### Biaxial strain in the (001) plane required for a target band gap in SiGe (Pmm2)

Task: find the biaxial strain in the (001) plane at which the band gap of SiGe (Pmm2) reaches 0.343 eV, within 0.020 eV. Calculations with PBE in GPAW 26.7.0 answer this. The available settings are limited to 0, +0.8, +1.6 and +2.4 %. No other values can be run.

Starting at +0.8 % gives 0.452 eV. Above target, direction unknown. Next run at +2.4 %: 0.228 eV. The last two runs, joined by a straight line, meet the target at roughly +1.58 %. The next run is at +1.6 %: 0.334 eV. That meets the target within the tolerance. The search stops here after three runs.